Search over share of Si replaced by Sn for a chosen lattice parameter b in Si3GeO8 (P2/m)

For Si3GeO8 (P2/m), the share of Si replaced by Sn giving a lattice parameter b of 3.02 Å within 0.02 Å is sought by calculation (rigid-ion Morse, LAMMPS). The calculations can be done at 0, 33.3, 66.7 and 100 % and at no other settings.

First run at 0 %: 2.79 Å. The starting setting was the end of the available range, and its value was too low. The search can move in one direction only. Next: 66.7 %, giving 3.03 Å. That meets the target 3.02 Å within tolerance. Search stopped after two runs.